This section determines which pressure brings the lattice parameter c of KAuSeO6 (P312) to 5.5056 Å within 0.0400 Å, using PBE in ABINIT. Calculations are available only at 0, 4, 8 and 12 GPa.

A first calculation at 0 GPa yields 6.1168 Å. So far the value is too high. It is known that pressure usually shortens the lattice parameters. The next run accordingly used 4 GPa and obtained 5.7614 Å. A linear estimate from the last two runs places the target near 6.9 GPa. The closest setting that can be used is 8 GPa, and it yields 5.5142 Å. This satisfies the tolerance around the target 5.5056 Å, and the search concludes after three runs.